### Finding the shear strain between [0001] and [1-100] that gives TaMoCN (P3m1) a set mean nearest-neighbour distance

Using PBEsol in the unnamed plane-wave code, we searched for the shear strain between [0001] and [1-100] giving a mean nearest-neighbour distance of 2.1802 Å for TaMoCN (P3m1), to within 0.0020 Å. The search was limited to the settings for which runs were possible, namely 0, +1.2, +2.4 and +3.6 %.

At 0 %, the first result was 2.1835 Å.
Because the first run, at an extreme setting, already gave a value that was too high, the search could only move in one direction. +2.4 % came next and gave 2.1674 Å.
With the target between the values at 0 % and +2.4 %, the next choice was +1.2 %. This gave 2.1754 Å.
No setting met the tolerance. The target of 2.1802 Å lay between the results for 0 % and +1.2 %, which are neighbouring settings, but neither was close enough. The closest was 0 %, at 2.1835 Å, and a straight line between the two results reached the target at about +0.5 %.